Goal: which of 9 crystals of space group I4/mmm has a mean nearest-neighbour distance of 2.0629 Å, within 0.0200 Å? Mean nearest-neighbour distance calculated one candidate at a time, with PET-OMat-S in UPET.

Known mean atomic mass for each candidate:

| candidate | mean atomic mass (u) |
|---|---|
| Mn4Al3 | 43.0 |
| Al3InN4 | 31.5 |
| YFe2B2 | 44.4 |
| BaSi2 | 64.5 |
| BaNi2P2 | 63.3 |
| Fe2Ni3 | 57.6 |
| Ti2VCN2 | 31.1 |
| SrLi2Si2 | 31.5 |
| CaNi2As2 | 61.5 |

We pick using a trend seen before in crystals of space group I4/mmm. Those with a higher mean atomic mass mostly have a larger mean nearest-neighbour distance. The trend is not assumed beyond crystals of space group I4/mmm. First candidate: CaNi2As2. Mean nearest-neighbour distance: 2.5241 Å. Over target, so lower mean atomic mass next. Candidate Al3InN4, mean atomic mass 31.5 u. Result: 2.0544 Å. That matches the target of 2.0629 Å. This is the crystal we looked for.